Our question: which of 9 crystals of space group Cm has a band gap of 3.58 eV, within 0.10 eV? We calculate the band gap for one candidate at a time, with PBE in GPAW. A note on structures. These were relaxed with PBEsol before the calculations here.

The table below lists the mean atomic mass of each candidate. These values are already known.

```
candidate     mean atomic mass (u)
ScAl2InO6                    30.97
HfTi2NbO8                    41.26
Mg5HgTe3Se2S                 74.58
Nb3WC2                       81.10
YAlO3                        32.78
YAl2GaN4                     33.58
Fe3CoPt3                    115.96
Mg2ZnHgSe4                   78.81
Sn4TeSe2S5                   76.72
```

Among crystals of space group Cm, a higher mean atomic mass mostly goes with a smaller band gap. This guides our choice.

1. Our first calculation is for HfTi2NbO8. It gives 0.00 eV.
2. Since the value is too low, a crystal with a lower mean atomic mass is chosen next. This is YAlO3, with 32.78 u, and it gives 3.60 eV.

So this is the crystal that matches the target of 3.58 eV. The search ends.